**Finding the thickness of a film with (101) faces that gives ZrO2 (P4_2/nmc) a set electron affinity**

Search over thickness of a film with (101) faces for ZrO2 (P4_2/nmc): the electron affinity should come to 2.804 eV within 0.005 eV. Calculations: r2SCAN, VASP 6.6.1. Runs are limited to 5.9, 8.8, 11.8 and 14.7 Å.

Starting at 8.8 Å, the result is 2.881 eV.

Too high. One run does not show which way to go, so a second run is made at 5.9 Å: 2.802 eV. This is within the tolerance, so the search ends.